Task: find the pressure at which the volume per atom of CoSi2 (fluorite) reaches 12.38 Å³ within 0.02 Å³, using PBEsol calculations in the unnamed plane-wave code. The available settings are 0, 2, 4 and 8 GPa, and no others.

Start at 0 GPa, which gives 12.49 Å³. Because pressure lowers the volume per atom, a value that is too high calls for 2 GPa. Result: 12.37 Å³. The target of 12.38 Å³ is met within the tolerance, and the search stops here. Interpolated, the value 12.38 Å³ itself lies at about 1.83 GPa.